### Target ionisation energy in films that contain oxygen

The task is to identify which of 10 films that contain oxygen has an ionisation energy within 0.1 eV of 7.2 eV, calculating the ionisation energy with rVV10 in VASP 6.6.1 for one candidate at a time. Crystal structures were taken from earlier PBEsol relaxations.

For each candidate, the band gap is known from earlier calculations:

| candidate | crystal structure | film | band gap (eV) |
|---|---|---|---|
| HfO2(100) | Pca2_1 | 5.2 Å | 4.0 |
| LiTaO3(11-20) | R3c | 10.3 Å | 3.5 |
| Ta3P3Se2O13(100) | – | 10 Å, Se at the surface | 0.7 |
| Ba2HfO4(001) | I4/mmm | 20.0 Å | 2.6 |
| Li2O(311) | – | 14 Å, Li at the surface | 2.5 |
| TaPO5(100) | – | 10 Å, O at the surface | 2.5 |
| Mg2CdO3(010) | Immm | 4.4 Å | 1.7 |
| SiO2(101) | rutile | 9.0 Å | 3.7 |
| Ti2SiO3(11-20) | – | 8 Å, Si at the surface | 0.4 |
| Al2O3(11-20) | R3m | 9.1 Å | 3.2 |

Within films that contain oxygen, earlier results link a larger band gap to a higher ionisation energy in most cases. Candidates are chosen with this in mind.

For HfO2(100), the first candidate, the ionisation energy comes out at 7.5 eV.

To bring the value down, LiTaO3(11-20) is chosen for its smaller band gap of 3.5 eV. It yields 6.9 eV.

A straight line through the last two results puts the target at a band gap of about 3.8 eV. Of the remaining crystals, SiO2(101) comes nearest (3.7 eV) and gives 7.2 eV.

This crystal fits the requirement within the tolerance, which completes the search after three runs.